Calculations with PBEsol in VASP are used to find at which biaxial strain in the (0001) plane the volume per atom of LiTa2AgO6 (R3) comes to 11.31 Å³, within 0.01 Å³. Runs are possible only at -1.5, -1, -0.5 and 0 %.

At 0 %, the first run gives 11.42 Å³. The value so far is too high. Since stretching a crystal usually gives it more volume, the next setting is -0.5 %. It gives 11.35 Å³. A linear estimate from the last two runs puts the target near -0.79 %. We run at -1 %, the closest setting, and get 11.29 Å³. -1 % and -0.5 % are neighbours, and the target of 11.31 Å³ falls between their results. Neither is within the tolerance. No setting meets the target. The nearest result is 11.29 Å³, from -1 %. Linear interpolation puts the target at about -0.83 %.

Runs, in the order they were made:

```
strain (%),volume per atom (Å³)
0,11.42
-0.5,11.35
-1,11.29
```